# Screening crystals that contain gallium for density

To find which of 12 crystals that contain gallium has a density of 5.92 g/cm³ within 0.08 g/cm³, candidates are calculated singly with PBE+D3(BJ) in CP2K.

The table lists the known mean atomic mass of every candidate.

| candidate | structure | mean atomic mass (u) |
|---|---|---|
| Al2Ga3As4P | R3m | 59 |
| GaBP2 | P-4m2 | 36 |
| AlGaB2As2N2 | Pmm2 | 37 |
| GaInAs2 | P3m1 | 84 |
| Ga3InSb2P2 | Fmm2 | 79 |
| Al3GaP4 | P-43m | 34 |
| AlGaCO | Pm | 31 |
| AlGa2InAs4 | P-4m2 | 73 |
| Ga4Sb3As | Amm2 | 90 |
| Ga2InB2P5 | I-4m2 | 43 |
| Ga2SbP | R3m | 73 |
| GaSbTe2Se | R3m | 105 |

The choice among crystals that contain gallium is guided by earlier results. Within crystals that contain gallium, a higher mean atomic mass mostly comes with a higher density.

The search starts with Ga3InSb2P2, which gives 5.05 g/cm³. With the value too low, the next candidate is GaSbTe2Se, with a higher mean atomic mass (105 u). It yields 6.42 g/cm³. A linear estimate from the last two results gives a mean atomic mass of about 96 u. Of the remaining candidates, Ga4Sb3As (90 u) is closest. It yields 5.40 g/cm³. Closest result: GaSbTe2Se, with 6.42 g/cm³. According to the results and the search rule, the wanted mean atomic mass lies between 90 u and 105 u. None of the untried candidates has a value there.